The problem is to find the biaxial strain in the (001) plane at which the volume per atom of Ta2O5 (C2/c) reaches 12.16 Å³, within 0.03 Å³. Calculations with PBEsol in VASP 6.6.1 are used to answer it. Runs may be carried out at -1.2, 0, +1.2 and +2.4 %, and at no other settings.

The calculation at 0 %, our starting point, gives 12.00 Å³. We know from physics that stretching a crystal usually gives it more volume. With the present value too low, the appropriate next setting is +1.2 %, and the calculation there gives 12.17 Å³. The target of 12.16 Å³ is reached at +1.2 %, where the value is 12.17 Å³. The search took two runs in total. For reference, interpolation between the runs gives about +1.13 % as the setting for exactly 12.16 Å³.